The goal is to find, among 17 crystals that contain hydrogen, one with a band gap of 2.1 eV to within 0.2 eV. We compute the band gap candidate by candidate, using HSE06@PBE in GPAW 26.7.0. For the structures, we used ones already relaxed with PBE, a separate method from the one used here. The table gives the mean atomic mass for all the candidates, known beforehand.

```
candidate,mean atomic mass (u)
Na2PtH4 (I4/mmm),35.01
SrAgHSe (P4/nmm),68.87
Na5Sb5P6H2 (Cm),50.65
InHF2 (P4/mmm),38.46
CaHF (half-Heusler),20.03
RbAlH4 (I-4m2),19.41
CaMgH4 (P2_1/m),11.40
TaNbH2O6 (R3),37.19
CsRbH2 (R-3m),55.10
RbNaH2 (P4/mmm),27.62
Rb2HCl (P4/mbm),51.85
Sr2HN (R-3m),47.56
Tl2HCl (P4/mbm),111.30
CsHSO4 (P2_1/c),32.85
CsSbH2O4 (P2_1),40.09
Li8H6BrClO6 (Pm),12.41
KNaH2Se2 (Pm),37.01
```

Earlier results for crystals that contain hydrogen show that those with a higher mean atomic mass mostly have a smaller band gap, so we use that to choose.

Our first calculation is for CsHSO4, which comes to 7.2 eV. The value is too high. A crystal with a higher mean atomic mass is taken next, Tl2HCl (111.30 u), and gives 1.4 eV. Below the target. Next is SrAgHSe, whose mean atomic mass is lower at 68.87 u, giving 2.1 eV. That matches 2.1 eV, so the search ends here after three runs.